Problem: at which pressure does the volume per atom of FePd (CsCl type) reach 12.816 Å³, within 0.020 Å³? Calculations with LDA in GPAW answer this. Runs can be done only at 0, 1.5, 3 and 4.5 GPa.

To begin, 3 GPa is tried, giving 12.857 Å³.

Known from physics: pressure lowers the volume per atom. With the current value too high, the search moves to 4.5 GPa and obtains 12.771 Å³. Final answer: none of the settings works. The results for 3 GPa and 4.5 GPa, two neighbouring settings, bracket the target of 12.816 Å³, but both lie outside the tolerance. The best is 3 GPa, with 12.857 Å³. Linear interpolation reaches the target at roughly 3.7 GPa.